## A crystal with a target density of states near the Fermi level among crystals that contain tantalum

I wanted to find, among 12 crystals that contain tantalum, one with a density of states near the Fermi level of 0.27 states/eV per atom give or take 0.03 states/eV per atom. Each candidate was calculated in turn with PBEsol in Quantum ESPRESSO. I started from the mean atomic mass, which is known for all candidates:

| candidate | structure | mean atomic mass (u) |
|---|---|---|
| ZrTa2 | I4/mmm | 151.04 |
| Ta2Cr2CN3 | C2/m | 64.99 |
| TaNbGe2 | Pmm2 | 104.78 |
| Ta2C | P-31m | 124.64 |
| Ti3Ta2CuPt4 | P4mm | 134.94 |
| SrCaTa2O6 | I-42m | 58.56 |
| TaSi4Ge5 | I-4m2 | 65.64 |
| TaNbC2 | Pmm2 | 74.47 |
| TaMo | P4/nmm | 138.45 |
| Sr2ZrTaO6 | P4/mmm | 54.34 |
| Ta3Mo | Cmcm | 159.70 |
| TaAl2Ni | I4/mmm | 73.40 |

I chose the next candidate using a trend from earlier results: for crystals that contain tantalum, a higher mean atomic mass mostly means a higher density of states near the Fermi level.

I began with Ti3Ta2CuPt4. Its density of states near the Fermi level comes out at 0.94 states/eV per atom. This is too high, so a crystal with a lower mean atomic mass is next: SrCaTa2O6, with 58.56 u. It gives 0.27 states/eV per atom. So this is the crystal I was looking for.